### Search over share of Pb replaced by Hg for a specified lattice parameter b of SnPb3S4 (Cmmm)

We require the share of Pb replaced by Hg that brings the lattice parameter b of SnPb3S4 (Cmmm) to 11.01 Å (tolerance 0.04 Å). Runs were made with VASP 6.6.1 at the PBEsol level. Only the settings 0, 33.3, 66.7 and 100 % are available for calculation.

We began at 66.7 %, which gives 11.24 Å. The result exceeds the target, but one run cannot show the trend. A second run at 100 % gives 11.02 Å. This meets the target of 11.01 Å within tolerance. The search is complete after two runs.